# Crystals that contain hafnium: selection of a crystal with a given effective hole mass

A crystal with an effective hole mass of 0.514 mₑ, within a tolerance of 0.060 mₑ, is sought among 8 crystals that contain hafnium. Calculations are performed one crystal at a time, with revPBE in GPAW. The geometries were taken from an earlier relaxation with PBE. Values of band gap from earlier calculations are given for all candidates in the following table.

```
candidate,structure,band gap (eV)
HfGeO4,P2_1/c,2.45
Zr3HfS8,I-42m,0.92
Zr3HfS8,P-4m2,0.84
HfSiC2,P3m1,1.12
ZrHf2SnO8,I-42m,3.57
MgHfO3,C2/m,3.94
ZrHfTi2Pb4O12,Imm2,2.34
HfTiS4,P-4m2,0.31
```

Among crystals that contain hafnium, a larger band gap has mostly been found together with a larger effective hole mass in earlier results, and the search is guided accordingly.

The search begins with HfSiC2, giving 1.077 mₑ. Since the value was above the target, HfTiS4 was tried next, with a smaller band gap of 0.31 eV. The result was 0.296 mₑ. Joining the last two results by a straight line, the target corresponds to a band gap of approximately 0.54 eV. The calculation for Zr3HfS8 (P-4m2), the nearest remaining candidate at 0.84 eV, gave 0.401 mₑ. To bring the value up, the next pick had a larger band gap. It was Zr3HfS8 (I-42m), whose band gap was 0.92 eV, and the result was 0.476 mₑ. This is within the tolerance of the target, so this crystal is the one sought, and the search was ended after four runs.